The task is to find which of 14 crystals of space group I-42m has a maximum zone-centre phonon frequency without LO shift of 778.40 cm⁻¹, give or take 20.00 cm⁻¹. Each candidate is calculated in turn with SevenNet-l3i5+D3(BJ), using SevenNet 0.13.0. Earlier calculations already provide the mean nearest-neighbour distance of each candidate, as listed below.

```
candidate   mean nearest-neighbour distance (Å)
LuScIn2O6                                 2.121
LuScAl2O6                                 1.929
NaLaTi2O6                                 2.063
Zr3HfO8                                   2.076
CdCu2GeSe4                                2.431
NaLaPb2O6                                 2.243
NaLaHf2O6                                 2.165
Li2CdGeSe4                                2.440
ScAl2BiO6                                 1.969
NaLaZr2O6                                 2.192
LuY2ScO6                                  2.197
ZnAg2SnS4                                 2.400
NaLaSn2O6                                 2.153
CdAg2GeSe4                                2.490
```

Earlier results for crystals of space group I-42m show that those with a larger mean nearest-neighbour distance mostly have a lower maximum zone-centre phonon frequency without LO shift. This trend guides the choice among the candidates.

We start with CdAg2GeSe4. Its maximum zone-centre phonon frequency without LO shift is 259.87 cm⁻¹. The last result lies below the target, which calls for a smaller mean nearest-neighbour distance. The candidate Zr3HfO8, at 2.076 Å, yields 685.59 cm⁻¹. A linear estimate from the two latest results suggests a mean nearest-neighbour distance of roughly 1.986 Å. Among those not yet tried, ScAl2BiO6 is nearest, with 1.969 Å. Its result is 754.96 cm⁻¹. A straight line through the last two results puts the target at a mean nearest-neighbour distance of about 1.933 Å. Of the candidates left, LuScAl2O6 comes nearest (1.929 Å), and it gives 824.52 cm⁻¹. That is where the search ends without a match. Judging by the results so far and the rule that guided the search, the crystal we are after should have a mean nearest-neighbour distance between 1.929 Å and 1.969 Å, yet none of the candidates not yet tried falls in that range. The closest result, 754.96 cm⁻¹, came from ScAl2BiO6.